### Search among crystals that contain magnesium for a set shear modulus

Among 9 crystals that contain magnesium, one with a shear modulus of 80.3 GPa (tolerance 0.7 GPa) is sought. The shear modulus is calculated candidate by candidate using PET-OMat-S in UPET 0.3.1. The volume per atom of each candidate, known from earlier calculations, is listed below.

<table>
<tr><th>candidate</th><th>volume per atom (Å³)</th></tr>
<tr><td>MgZnPb2Te4 (Cm)</td><td>34.9</td></tr>
<tr><td>MgCr4CoO8 (F-43m)</td><td>10.9</td></tr>
<tr><td>Mg2ZrHfS6 (R3)</td><td>21.2</td></tr>
<tr><td>MgSiAsP (I2_12_12_1)</td><td>22.6</td></tr>
<tr><td>SrYbMg4Sb4 (P2/m)</td><td>28.7</td></tr>
<tr><td>Mg2Zn2Te2SeS (Pm)</td><td>27.4</td></tr>
<tr><td>CaMgSc4Se8 (F-43m)</td><td>26.6</td></tr>
<tr><td>MgZnSe2 (R3m)</td><td>25.3</td></tr>
<tr><td>Mg3Fe3As4 (P-43m)</td><td>18.5</td></tr>
</table>

For crystals that contain magnesium, previous results suggest that the shear modulus is mostly lower when the volume per atom is larger, and the candidates are chosen with this in mind. First, Mg3Fe3As4 is calculated: 26.9 GPa. This is too low, so a crystal with a smaller volume per atom is tried next: MgCr4CoO8, whose volume per atom is 10.9 Å³. It gives 80.5 GPa. That matches the target of 80.3 GPa, and the search stops after two runs.